## Biaxial strain in the (11-20) plane and the volume per atom of MgHCl (P6_3/mmc)

This section asks one question. What biaxial strain in the (11-20) plane gives MgHCl (P6_3/mmc) a volume per atom of 20.01 Å³, within 0.02 Å³? Runs with PBEsol in GPAW settle it. The available settings are 0, +0.75, +1.5 and +2.25 %. No others can be used.

First, a run at 0 %. It gives 19.62 Å³. The current result is too low. Because stretching a crystal usually gives it more volume, the search turned to +1.5 %, which gave 19.87 Å³.

The last two runs define a straight line. It meets the target near +2.34 %. The nearest setting we can use is +2.25 %, which gives 20.00 Å³. This meets the target of 20.01 Å³ within the tolerance. The search ends after three runs.